# Dependence of the phonon-limited electron mobility at 300 K of Li2S (antifluorite) on biaxial strain in the (110) plane

The search determines the biaxial strain in the (110) plane at which the phonon-limited electron mobility at 300 K of Li2S (antifluorite) reaches 121 cm²/(V s) to within 2 cm²/(V s), using PBEsol calculations in Quantum ESPRESSO 7.5. For the mobility, the bands were fitted to HSE06 in VASP, and the electron–phonon couplings come from a GGA in Quantum ESPRESSO. The runs are restricted to -1.5, 0, +1.5 and +3 %.

The first run, at 0 %, gives 131 cm²/(V s). As the value is too high and the trend unknown, a second run at +1.5 % yields 120 cm²/(V s). The target of 121 cm²/(V s) is thus met within the tolerance. Interpolation between the runs places the exact value of 121 cm²/(V s) at about +1.36 %.